**Finding the right strain along [100] under uniaxial stress for the volume per atom of MgZnCu (Imma)**

You wanted to know what strain along [100] under uniaxial stress brings the volume per atom of MgZnCu (Imma) to 15.05 Å³, give or take 0.02 Å³. I ran PBE+D3(BJ) calculations in CP2K to find out. We can run at 0, +1.2, +2.4 and +3.6 %, but not at anything in between or beyond those.

The first run, at 0 %, gave 14.75 Å³. Because stretching a crystal usually gives it more volume, a value that is too low tells you which side of the range to search. I therefore went to +1.2 % and got 14.86 Å³. Drawing a straight line through the last two results gives about +3.3 % for the target. The closest setting I could use was +3.6 %, and there the result was 15.06 Å³. That falls within the tolerance, so no further runs were needed.